The question is which of 9 crystals of space group Cmm2 reaches a shear modulus of 137.72 GPa, to within 4.00 GPa. Each candidate is calculated separately with PET-MAD-S 1.6, using UPET. From earlier calculations, the mean nearest-neighbour distance of every candidate is already known:

```
candidate,mean nearest-neighbour distance (Å)
Si21GeSn2,2.373
Cs4Au4I7Br5,2.877
Al3GaSb2As2,2.535
GaIn3Sb2P2,2.551
NbWMo2,2.732
TiGe2SnO8,1.907
AlGa3P2N2,2.075
Ir2RuWO8,1.954
ZrSiGe2O8,1.849
```

To decide which candidate to try, we use what is known about crystals of space group Cmm2. Earlier results show that those with a larger mean nearest-neighbour distance mostly have a lower shear modulus.

First, Cs4Au4I7Br5 is calculated. The result is a shear modulus of 6.59 GPa.

The value is short of the target, so a crystal with a smaller mean nearest-neighbour distance comes next. For ZrSiGe2O8, with 1.849 Å, the result is 139.81 GPa.

This crystal meets the target of 137.72 GPa within the tolerance. The search ends here, after two runs.